The lattice parameter b of AlGaCu6 (Pmm2) was to be brought to 5.0864 Å, within 0.0080 Å, by choosing the pressure. Each run used PBE in SIESTA. Runs were possible only at 0, 5, 10 and 15 GPa.

Run 1 was made at 0 GPa and gave 5.2437 Å. It is known that pressure usually shortens the lattice parameters. Because the current value was too high, 10 GPa was chosen next. It gave 5.1296 Å. A straight line through the last two runs reached the target at about 13.8 GPa. The nearest available setting, 15 GPa, gave 5.0873 Å. As this lay within the tolerance, the search stopped here, having used three runs.

The table below records every run from this study in the order it was carried out.

| pressure (GPa) | b (Å) |
|---|---|
| 0 | 5.2437 |
| 10 | 5.1296 |
| 15 | 5.0873 |